Finding the strain along [0001] under uniaxial stress that gives GaAl3N4 (P3m1) a chosen band gap

What strain along [0001] under uniaxial stress gives GaAl3N4 (P3m1) a band gap of 4.927 eV, within 0.010 eV? G0W0@PBE calculations in VASP provide the answer. Before these calculations, all structures had been relaxed with PBEsol. The choice is limited to -0.8, 0, +0.8 and +1.6 %, since runs are possible only there.

At +1.6 %, the first run gives 4.644 eV.

Too low at the end of the range: the first run leaves only one side to search. Running 0 % next gives 4.836 eV.

A straight line through the last two runs reaches the target at about −0.76 %. The nearest available setting, −0.8 %, gives 4.920 eV.

The search therefore ends, since the result is within the tolerance.